### Setting the band gap of GaP (zinc blende) by means of the biaxial strain in the (110) plane

This section determines the biaxial strain in the (110) plane at which GaP (zinc blende) has a band gap of 1.495 eV, to within 0.006 eV, using optB88-vdW calculations in VASP. I could run the calculations only at the following settings: -0.5, 0, +0.5 and +1 %.

I began at -0.5 %, which gave 1.514 eV. Since the first result, taken at the outermost setting, was too high, only one direction was left to explore. The next run used 0 % and returned 1.498 eV. This is within the tolerance, so the search ended there after two runs.